Using VASP 6.6.1 with mBJ, I searched for the biaxial strain in the (001) plane at which the band gap of Hf2SiGeO8 (P-4m2) comes to 4.210 eV, within 0.006 eV. The geometries used here were relaxed with PBEsol first. For this check, the available settings are 0, +0.5, +1 and +1.5 %, so the answer has to come from one of those.

Starting point 0 %, result 4.289 eV. The value from the first run is too high, and that run used the end setting of the range. So the only settings worth trying are on the opposite side. With +1 % the result is 4.206 eV. With 4.206 eV at +1 %, the target is met. The search took two runs in all. Interpolated, the setting for exactly 4.210 eV is about +0.952 %.